Which of 11 crystals that contain lithium has an effective electron mass of 3.7 mₑ, within 0.1 mₑ? We calculate the effective electron mass for one candidate at a time with WC in GPAW. The geometries come from an earlier relaxation with PBEsol. The table below shows the minimum direct gap of each candidate, as found in earlier calculations.

```
candidate	structure	minimum direct gap (eV)
LiNO3	R-3c	3.419
Li4Ti2SiSnO10	P-4m2	3.371
LiTa2AgO6	R3	2.175
Li3BiO4	I-42m	1.429
Li2WGeO6	P4/m	2.234
LiIn3P2Te2	P-4m2	0.699
LiCuBrCl	P3m1	0.995
Li2O	Pn-3m	3.143
Li4Ti2SiPbO10	P-4m2	1.999
Li3PO4	I-42m	6.540
LiIn2AgS4	I-4	1.215
```

A guide for crystals that contain lithium: when the minimum direct gap is larger, the effective electron mass is mostly larger. Earlier results show this. First comes Li3BiO4, with a result of 0.5 mₑ. This lies below the target. We move to a larger minimum direct gap and pick LiNO3 (3.419 eV). It gives 3.7 mₑ. That matches the target of 3.7 mₑ. The search ends here.